**Matching a target density of states near the Fermi level within crystals that contain niobium**

Aim: among 11 crystals that contain niobium, find one with a density of states near the Fermi level of 0.230 states/eV per atom, within 0.020 states/eV per atom. Candidates are calculated one by one with RPBE in VASP.

The table lists the volume per atom of each candidate, as known from earlier calculations.

| candidate | structure | volume per atom (Å³) |
|---|---|---|
| NbGe2Sb | R3m | 21.7 |
| Nb4Si2CN | P-3m1 | 14.2 |
| NbC | Cmcm | 12.6 |
| TaNbC | P3m1 | 14.3 |
| NbAl2 | P6_222 | 17.3 |
| NbW7 | C2/m | 16.4 |
| Nb3Mo2CN4 | Amm2 | 10.8 |
| NbMoN2 | P-6m2 | 10.7 |
| TaNbN2 | Pmm2 | 11.2 |
| NbO2 | rutile | 12.5 |
| ZrHf2NbN4 | I-4m2 | 11.8 |

For crystals that contain niobium, earlier results suggest that the density of states near the Fermi level is mostly higher where the volume per atom is larger, so the choice follows the volume per atom.

First candidate: NbGe2Sb, with a density of states near the Fermi level of 0.685 states/eV per atom. This is too high. The next candidate should have a smaller volume per atom. Nb4Si2CN, at 14.2 Å³, gives 0.418 states/eV per atom. To come down, the next choice is Nb3Mo2CN4, whose volume per atom of 10.8 Å³ is smaller. It gives 0.218 states/eV per atom. With this result the search has found its crystal, after three runs.